I went looking among 11 crystals of space group Cm for one with a minimum optical phonon frequency of 53.0 cm⁻¹ (tolerance 3.0 cm⁻¹), running UPET with PET-OMat-S on one candidate after another. For each candidate, the bulk modulus is known from calculations done before:

```
candidate    bulk modulus (GPa)
BiSb3Te4Se2                  13
MgPb4SeS4                    48
Ga4SbAsP2                    60
MnFe2CoB2                   181
ScAlIn2N4                   137
Ta4Nb2N3                    271
Y2Sc3InP6                    85
Ta3SbN4O4                   209
AlGa2In2As5                  55
Ta2FeBiO8                   165
AlIn3Bi2Sb2                  35
```

From what we already know about crystals of space group Cm, a higher minimum optical phonon frequency usually comes with a higher bulk modulus. That guided the next pick.

The first candidate was Ta3SbN4O4. Its minimum optical phonon frequency is 76.7 cm⁻¹.

Too high. Next I took ScAlIn2N4, whose bulk modulus is lower (137 GPa), and got 93.8 cm⁻¹.

With ScAlIn2N4 I ended up further from the target, which the rule of thumb didn't predict. Other factors besides bulk modulus must matter. I kept going. We are above the target, so we look for a lower bulk modulus. The choice falls on AlIn3Bi2Sb2, with 35 GPa, which gives 19.2 cm⁻¹.

A straight line through the last two results puts the target at a bulk modulus of about 81 GPa. Of the crystals left, Y2Sc3InP6 comes nearest (85 GPa), and it gave 57.9 cm⁻¹.

From a linear estimate based on the last two results, the target should be near a bulk modulus of 79 GPa. The closest remaining candidate is Ga4SbAsP2, at 60 GPa, which gave 50.7 cm⁻¹.

That makes this the crystal I was after, matching 53.0 cm⁻¹ closely enough.